At which biaxial strain in the (001) plane does the in-plane stress of Ti2CoSi (F-43m) reach 2.997 GPa, within 0.300 GPa? I answered this with MACE-MPA-0 calculations in MACE. Runs are possible at -2, -1, +1 and +2 % and at no other settings.

First run: -2 %, result -2.251 GPa. The result so far is too low. Since more stretching needs more tensile stress, I moved to +1 %, which gives 1.465 GPa. By a straight line through the two latest results the target lies at about +2.2 %. At +2 %, the closest available, I get 2.938 GPa. That meets the target: +2 %, with 2.938 GPa, after three runs.

All runs mentioned so far, in the order I made them:

| strain (%) | in-plane stress (GPa) |
|---|---|
| -2 | -2.251 |
| 1 | 1.465 |
| 2 | 2.938 |